Problem: at which strain along [0001] under uniaxial stress does the density of Si2GeN4 (R3m) reach 4.60 g/cm³, within 0.01 g/cm³? Calculations with GFN1-xTB in tblite answer this. Runs can be carried out at -3, -1.5, 0, +1.5 and +3 % and at no other setting.

The search begins at 0 %, where the value is 4.64 g/cm³. The current result is too high. It is known that stretching a crystal usually lowers its density. The search therefore moves to +1.5 %, which yields 4.59 g/cm³. The deviation from the target 4.60 g/cm³ is within the tolerance. The search ends here.